The question addressed is at which biaxial strain in the (001) plane the strain normal to the plane of Fe5Ni (Cmmm) reaches 1.2 %, within 0.1 %. This is answered by PBE calculations in VASP. For this question, results can be obtained at -1.5, -0.75, +0.75 and +1.5 % only.

A first run was made at +1.5 %, giving -1.2 %.

The result so far is too low. Given that a crystal that is stretched in a plane usually gets thinner across it, the appropriate next setting is -0.75 %, and the value obtained with it is 0.6 %.

Drawing a straight line through the last two results gives about -1.50 % for the target. At -1.5 %, the nearest setting available, 1.2 % was found.

This agrees with the target of 1.2 % within the tolerance. The search is therefore completed, after three runs.